Finding a target density among crystals of three elements

Target density: 2.74 g/cm³, within 0.20 g/cm³. Candidates: 9 crystals of three elements. Calculated one by one, PBE, GPAW 26.7.0.

Known mean atomic mass for each candidate:

```
candidate  structure  mean atomic mass (u)
Y2AlN3        I4/mmm                 41.14
LiMnS2          R-3m                 31.50
Si4GeC3           Pm                 27.63
AlB3P4         P-43m                 22.91
Nb3VC2          P3m1                 58.95
Pb2SbF        P4/mmm                138.79
In6SiS         P-6m2                 93.63
HfSiO4        P6_3mc                 45.10
Nb2RuC      P6_3/mmc                 74.72
```

For crystals of three elements, a higher mean atomic mass mostly goes with a higher density. That is from earlier results. We use it to pick the next candidate.

First candidate: Y2AlN3. Density: 5.20 g/cm³. The value is too high. With a lower mean atomic mass of 22.91 u, AlB3P4 is next and gives 2.72 g/cm³. This is the one. We stop here.